## Choosing the strain along [110] under uniaxial stress for a target density in BaSrHf2O6 (P4/mmm)

The task is to find the strain along [110] under uniaxial stress at which the density of BaSrHf2O6 (P4/mmm) reaches 8.121 g/cm³, within 0.006 g/cm³. We answer this with PET-OMAD-S+D3(BJ) calculations in UPET 0.3.1. The settings we are able to run are -1, 0, +1 and +2 %, and no others.

We start at 0 % and get 8.163 g/cm³.

The result so far is too high. Since stretching a crystal usually lowers its density, the next run uses +1 %, which gives 8.124 g/cm³.

The result lies within the tolerance, which completes the search.